For AlGa2N3 (Cmc2_1), the strain along [010] under uniaxial stress is sought at which the volume per atom comes to 11.12 Å³, with a tolerance of 0.01 Å³. The runs are PBEsol calculations performed in VASP. Calculations can be carried out only at 0, +1.2, +2.4 and +3.6 %.

The initial run is made at 0 % and yields 11.06 Å³. The current value is too low. It is known that stretching a crystal usually gives it more volume. The search therefore moves to +1.2 %, which yields 11.12 Å³. Since this is within the tolerance, the search terminates here, having required two runs.